### Pressure needed for a given lattice parameter a in PbTiO3 (cubic perovskite)

The aim is to find the pressure at which PbTiO3 (cubic perovskite) has a lattice parameter a of 3.8364 Å, within 0.0050 Å. Method: PET-MAD-S 1.6 in UPET 0.3.1. Runs are possible only at the following settings: 0, 4, 8 and 16 GPa.

First run: 0 GPa, result 3.9341 Å. So far the result is too high. Because pressure usually shortens the lattice parameters, the search moves to 4 GPa, which gives 3.9056 Å. A linear estimate from the last two runs puts the target near 13.7 GPa. The closest setting, 16 GPa, gives 3.8356 Å. That result is close enough to 3.8364 Å. The search stops after three runs.